## The thickness of a film with (100) faces required for a given mean nearest-neighbour distance of ZnSiN2 (Pna2_1)

The question considered here is at which thickness of a film with (100) faces the mean nearest-neighbour distance of ZnSiN2 (Pna2_1) reaches 1.7579 Å, to within 0.0030 Å. It is answered by calculations with PBE in VASP. Only the settings 5.3, 7.9, 10.6 and 13.2 Å are accessible to calculation.

At 10.6 Å, the starting point, the result is 1.7748 Å. The value exceeds the target. One run alone does not indicate the direction of change, so a further run follows at 13.2 Å, giving 1.7856 Å.

Moving in the opposite direction, the next run is made at 5.3 Å. It gives 1.7291 Å. With the target between the values found at 5.3 Å and 10.6 Å, the search continues at 7.9 Å, which gives 1.7568 Å. The deviation from the target is within the tolerance, and the search ends here.